How to screen crystals that contain hafnium for a target band gap

Using LDA in GPAW, we will calculate the band gap of 9 crystals that contain hafnium one by one until we find one at 4.5 eV, allowing a deviation of 0.2 eV. As a preparation step, all crystal structures were relaxed with PBEsol.

To guide the choice, the table below gives the known mean atomic mass for every candidate.

| candidate | mean atomic mass (u) |
|---|---|
| Hf2SiGeO8 (I-4) | 48.81 |
| Hf3Co3SiGe2 (P-62m) | 98.40 |
| Ba2ZrHf2TiPb2O12 (Fmmm) | 68.86 |
| HfGeSn2O8 (P2/m) | 51.38 |
| Hf2TiGeO8 (P2/m) | 50.46 |
| HfNiSi (half-Heusler) | 88.42 |
| HfMoN2 (P-6m2) | 75.61 |
| HfSi3O8 (Fmm2) | 32.56 |
| Hf6Ga2Fe (P-62m) | 140.69 |

Earlier results for crystals that contain hafnium show that those with a higher mean atomic mass mostly have a smaller band gap. We can use this to guide the choice.

Starting with Hf6Ga2Fe, the calculation yields 0.0 eV. That falls short, so the next candidate is Ba2ZrHf2TiPb2O12, with a lower mean atomic mass of 68.86 u. Its result is 2.7 eV. Because the result is too low, we choose HfSi3O8, whose mean atomic mass of 32.56 u is lower. Its result is 4.8 eV. From the last two results, a linear estimate points to a mean atomic mass of roughly 37.75 u. We try Hf2SiGeO8, whose mean atomic mass of 48.81 u is nearest, and obtain 4.4 eV. This crystal matches the target, which ends the search after four runs.